### Crystals with the Heusler structure screened by maximum zone-centre phonon frequency without LO shift

This search looked for a crystal among 9 crystals with the Heusler structure whose maximum zone-centre phonon frequency without LO shift came to 97.5 cm⁻¹ within 8.0 cm⁻¹, calculating each candidate in turn with MACE-MPA-0 in MACE.

Earlier calculations had already given the volume per atom of every candidate. These values were as follows.

| candidate | volume per atom (Å³) |
|---|---|
| FePd2Pt | 15.18 |
| ZnCo2As | 12.16 |
| TiNi2Ag | 13.75 |
| Ni2RuSn | 13.90 |
| InNi2Sb | 16.39 |
| TiNi2Au | 13.72 |
| TiAl2Co | 13.73 |
| MgAlIr2 | 14.31 |
| RbKAu2 | 34.56 |

Among crystals with the Heusler structure, a larger volume per atom had mostly gone with a lower maximum zone-centre phonon frequency without LO shift in earlier results, and the candidates were chosen accordingly.

First, ZnCo2As was calculated, giving 208.4 cm⁻¹. A result that high called for a larger volume per atom. The next candidate, InNi2Sb, with a volume per atom of 16.39 Å³, gave 140.6 cm⁻¹. This was too high, so a crystal with a larger volume per atom came next: RbKAu2, with 34.56 Å³. It gave 95.8 cm⁻¹. This was the crystal that had been looked for, and the search ended.